Aim of this series: the pressure giving MgSnO2 (P4mm) a minimum direct gap of 2.322 eV within 0.010 eV, found from runs with rSCAN in VASP. Structures used here came from an earlier relaxation with PBE+D3(BJ). We could run the calculations at 0, 1, 2 and 4 GPa, and at no other settings.

Run 1 was made at 4 GPa and gave 2.059 eV. The first run had used a setting at one end of the range, and its result was too low. Only settings on one side were left, so 1 GPa came next. It gave 2.239 eV. From a straight line through the last two points, the target lay at about -0.4 GPa. At 0 GPa, the nearest available setting, the result was 2.320 eV. The result lay within the tolerance, so the search stopped there.